# Matching a wanted maximum zone-centre phonon frequency without LO shift within crystals that contain iron: a computational search

Among 9 crystals that contain iron, we look for a maximum zone-centre phonon frequency without LO shift of 440.4 cm⁻¹, allowing 20.0 cm⁻¹. Candidates are calculated one after another with MACE-MPA-0 in MACE 0.3.16. For each candidate, the mean nearest-neighbour distance is already known from earlier calculations:

| candidate | structure | mean nearest-neighbour distance (Å) |
|---|---|---|
| MnFeNiPt | P4/mmm | 2.57 |
| MnFeC2O6 | R-3 | 1.48 |
| MnGaFeBi | Pmn2_1 | 2.60 |
| CrFeNi2 | P4mm | 2.46 |
| Mn2FeSnC | P4/mmm | 2.12 |
| FeCu7 | Fm-3m | 2.58 |
| FeNi2Pt | Pmm2 | 2.55 |
| FeCoNiPt | P4mm | 2.48 |
| MnFeB2 | Pmc2_1 | 1.94 |

We are guided by a trend from earlier results for crystals that contain iron: a larger mean nearest-neighbour distance mostly comes with a lower maximum zone-centre phonon frequency without LO shift.

1. Our first calculation, for FeCu7, yields 239.6 cm⁻¹.
2. The result is below the target. Next is CrFeNi2, with a smaller mean nearest-neighbour distance of 2.46 Å, giving 245.9 cm⁻¹.
3. The value is too low, and Mn2FeSnC, having a smaller mean nearest-neighbour distance of 2.12 Å, is therefore examined. It gives 511.9 cm⁻¹.

After three runs, the search ends without a match. The results so far, together with the rule guiding the search, place the wanted mean nearest-neighbour distance between 2.12 Å and 2.46 Å, but none of the untried candidates falls in that range. The closest result was that of Mn2FeSnC, at 511.9 cm⁻¹.